### Screening crystals of space group P-43m by transverse speed of sound

Here, 13 crystals of space group P-43m are candidates. One of them should have a transverse speed of sound of 3.36 km/s, within 0.10 km/s. The candidates are calculated one by one with MACE-MPA-0, using MACE 0.3.16. The mean atomic mass of each candidate is available beforehand. It is shown here.

```json
[
  {"candidate": "Cd4TeSe3", "mean atomic mass (u)": 101.8},
  {"candidate": "Ge7C", "mean atomic mass (u)": 65.1},
  {"candidate": "Ga4Sb3As", "mean atomic mass (u)": 89.9},
  {"candidate": "SiC7", "mean atomic mass (u)": 14.0},
  {"candidate": "Hf4CoIr3Sb4", "mean atomic mass (u)": 153.0},
  {"candidate": "Al4Sb3P", "mean atomic mass (u)": 63.0},
  {"candidate": "Sn5C3", "mean atomic mass (u)": 78.7},
  {"candidate": "Y2Mg3P4", "mean atomic mass (u)": 41.6},
  {"candidate": "Si7C", "mean atomic mass (u)": 26.1},
  {"candidate": "InB3P4", "mean atomic mass (u)": 33.9},
  {"candidate": "B4AsP3", "mean atomic mass (u)": 26.4},
  {"candidate": "Ta4Fe4BiSb3", "mean atomic mass (u)": 126.8},
  {"candidate": "Al4As3P", "mean atomic mass (u)": 45.5}
]
```

Among crystals of space group P-43m, a higher mean atomic mass has mostly been found together with a lower transverse speed of sound. The choice of candidates is guided by this. A first calculation is made for Y2Mg3P4. It gives 2.41 km/s. The result is too low. A lower mean atomic mass is therefore sought. SiC7 is chosen (14.0 u), and it gives 7.80 km/s. A linear estimate points to a mean atomic mass of about 36.7 u. Among the remaining crystals, InB3P4 is closest (33.9 u). For it, 3.36 km/s is found. With this crystal, the search is complete after three runs.